For SiPb2C (Pmm2), the Fermi velocity should come to 9.305 ×10⁵ m/s, within 0.030 ×10⁵ m/s, and the task is to find the strain along [001] under uniaxial stress that does this. Calculations are made with SCAN in VASP 6.6.1. These calculations start from structures relaxed earlier with rev-vdW-DF2. The calculations can be set up at -3.6, -2.4, -1.2 and 0 %, and at no other settings.

Starting at 0 %, the calculation gives 8.810 ×10⁵ m/s.

The starting point was the extreme setting, and the value it produced was too low. Because no setting lies further out, the remaining candidates are all on one side. Running -2.4 % gives 9.144 ×10⁵ m/s.

A linear estimate from the last two points puts the target near -3.6 %. I run at -3.6 %, the closest setting, and get 9.319 ×10⁵ m/s.

This lies within the tolerance of the target, so the search ends here.